We have 10 crystals of space group R3m and want the one whose elastic constant C13 is 47.09 GPa, give or take 2.00 GPa. Each candidate is calculated separately with PBE in CP2K. Earlier calculations give the following mean nearest-neighbour distances for the candidates:

```
candidate  mean nearest-neighbour distance (Å)
ZnCdO2                                    2.05
Al4AsP2N                                  2.22
GePb2C                                    2.48
Ga2AsP                                    2.42
LiGaS2                                    2.44
B2PN                                      1.70
In2AsP                                    2.62
Si3Ge3Sn4                                 2.57
Al2AsP                                    2.41
CdPbTeS                                   2.95
```

For crystals of space group R3m, previous results suggest that the mean nearest-neighbour distance and the elastic constant C13 tend to move in opposite directions. So a candidate with a larger mean nearest-neighbour distance is likely to have a lower elastic constant C13.

For Si3Ge3Sn4, the first one tried, the elastic constant C13 is 26.03 GPa.

That is too low, so the next candidate should have a smaller mean nearest-neighbour distance: Al4AsP2N, with 2.22 Å. It gives 45.99 GPa.

So this crystal is the one, found after two runs.